The aim here is to find the thickness of a film with (110) faces at which the density of states near the Fermi level of Mo (bcc) reaches 0.722 states/eV per atom within 0.010 states/eV per atom, using r2SCAN+D3(BJ)-ATM+SOC calculations in the unnamed code. Runs are available at 4.5, 6.7, 8.9 and 11.1 Å and at no other settings, which means the setting in question can only be one of these.

At 4.5 Å, the first value obtained is 0.974 states/eV per atom. With the first run placed at an extreme setting and its result too high, the remaining choices all lay on one side of it. The search therefore continued with 6.7 Å, and the result there was 0.901 states/eV per atom.

The last step went in the right direction but not far enough, so the next run goes further, to 11.1 Å, and gives 0.729 states/eV per atom. This satisfies the tolerance, and the search is complete.